## The pressure at which MnNF (Pmn2_1) reaches a target density

We search for the pressure that sets the density of MnNF (Pmn2_1) to 4.949 g/cm³ within 0.010 g/cm³. Each run uses r2SCAN in VASP 6.6.1. Calculations are available only at 0, 2, 4 and 8 GPa.

The initial setting is 0 GPa. It yields 4.881 g/cm³. The current result is too low. It is known that pressure raises the density. This points to 2 GPa, which yields 4.944 g/cm³. This agrees with the target within the tolerance, and the search ends.